# Searching among films with (0001) faces for a chosen surface energy

Which of 15 films with (0001) faces has a surface energy of 2.207 J/m², within 0.090 J/m²? To answer this, MEAM calculations are run in LAMMPS on one candidate after another.

For each candidate, the mean nearest-neighbour distance is already known from earlier calculations. These values are listed below.

| candidate | crystal structure | film | mean nearest-neighbour distance (Å) |
|---|---|---|---|
| CoCu2(0001) | P-3m1 | 19.0 Å | 2.52 |
| MnFe2Ni9(0001) | P-3m1 | 12.1 Å | 2.48 |
| LiMg2(0001) | P6_3/mmc | 15.1 Å | 3.01 |
| Al(0001) | hcp | 11.7 Å | 2.83 |
| CoNi3(0001) | P6_3/mmc | 6.0 Å | 2.46 |
| Ir(0001) | hcp | 11.1 Å | 2.71 |
| Pd(0001) | hcp | 9.1 Å | 2.74 |
| TiNi3(0001) | P6_3/mmc | 14.4 Å | 2.51 |
| Fe2Ni(0001) | CdI2 type | 12.1 Å | 2.41 |
| Pb(0001) | hcp | 5.8 Å | 3.34 |
| Ti(0001) | P6/mmm | 4.7 Å | 2.76 |
| Rh(0001) | hcp | 6.6 Å | 2.68 |
| MnFe2(0001) | CdI2 type | 4.9 Å | 2.40 |
| Ni(0001) | hcp | 6.0 Å | 2.47 |
| Li(0001) | hcp | 5.0 Å | 2.93 |

Among films with (0001) faces, earlier results show that those with a larger mean nearest-neighbour distance mostly have a lower surface energy. This trend guided the choice of candidates. For Rh(0001), the first candidate, the surface energy is 2.529 J/m². As this is above the target, the next candidate is Ti(0001), whose mean nearest-neighbour distance of 2.76 Å is larger. Its calculation yields 2.171 J/m². This crystal is therefore the one that was sought, found after two runs.